### Finding a target volume per atom for CuCSN (R3m) by varying the strain along [11-20] under uniaxial stress

We want to find the strain along [11-20] under uniaxial stress at which CuCSN (R3m) has a volume per atom of 17.093 Å³, allowing 0.010 Å³ either way. Each run is a calculation with r2SCAN in the unnamed code. Runs are available at -1, 0, +1 and +2 % and at no other settings.

Starting at +1 %, the calculation returns 17.027 Å³.

It helps to recall that stretching a crystal usually gives it more volume. With the value too low, this points us toward +2 %, which gives 17.093 Å³.

This lies within the tolerance, so we are done.